### Target volume per atom of Re2MoO9 (P4/mmm) by varying the strain along [110] under uniaxial stress

Question: which strain along [110] under uniaxial stress gives Re2MoO9 (P4/mmm) a volume per atom of 13.667 Å³, to within 0.009 Å³? Runs with VASP 6.6.1 at the PBE level settle it. The possible settings are -3, -2, -1 and 0 %, and no others.

First result: 13.728 Å³, at 0 %. -1 % is run next, because the value is too high and stretching a crystal usually gives it more volume. It gives 13.684 Å³.

Continuing in the same direction to -3 % gives 13.591 Å³, since the last step was not enough. With the target between the values at -3 % and -1 %, a run at -2 % follows, giving 13.638 Å³. Neither -2 % nor -1 %, which are neighbours among the available settings, gives a result within tolerance, although 13.667 Å³ lies between the two. The nearest result is 13.684 Å³, from -1 %. Interpolating linearly gives about -1.4 %.